Which of the crystals that contain barium has the wanted elastic constant C13

This search looks among 16 crystals that contain barium for one with an elastic constant C13 of 89.9 GPa, within 3.0 GPa. Candidates are calculated one by one with SevenNet-l3i5 in SevenNet. The mean nearest-neighbour distance of every candidate is known from earlier calculations. We list them below.

```
candidate,structure,mean nearest-neighbour distance (Å)
Ba2CoNiSe4,P4mm,2.636
Ba3TaRu2O9,P4/mmm,2.175
Ba3Hf2TaO9,P4/mmm,2.249
BaHfAl2O6,P4/mmm,2.007
BaNiSe2,R-3m,2.803
Ba2NbInO6,P4/mmm,2.215
BaTiAl2O6,P4/mmm,1.990
Ba2Sc2As2C,P-6m2,2.731
BaSr2Ti3O9,P-3m1,2.145
Ba2CuSe3,P-6,2.606
BaSiB12,P4/mmm,1.898
BaZrAl2O6,P4/mmm,2.018
BaSrHf2O6,P4/mmm,2.249
BaSr2Hf3O9,P-3m1,2.241
BaPd2AsP,P4mm,2.655
Ba2MnCdO4,P4/mmm,2.245
```

Among crystals that contain barium, a larger mean nearest-neighbour distance mostly goes with a lower elastic constant C13. This follows from earlier results and guides the search.

1. We start with BaPd2AsP, which gives 45.4 GPa.
2. The value falls short of the target. Ba3Hf2TaO9, whose mean nearest-neighbour distance is smaller at 2.249 Å, is calculated next. It gives 89.2 GPa.

This matches the target of 89.9 GPa. The search stops with this crystal.